For AlGa4AsP4 (Cm), runs with PBEsol in VASP 6.6.1 were used to locate the share of Ga replaced by In that gives a mean nearest-neighbour distance of 2.36 Å ± 0.01 Å. The search is restricted to the computed settings, namely 0, 25, 50, 75 and 100 %.

The search begins at 75 %, where the result is 2.43 Å. The result lies above the target. To establish the direction, a second calculation is performed at 50 %, which yields 2.41 Å. The last step moved in the right direction but not far enough. The next run, at 0 %, gives 2.36 Å. This value lies within the tolerance of the target, and the search stops after three runs.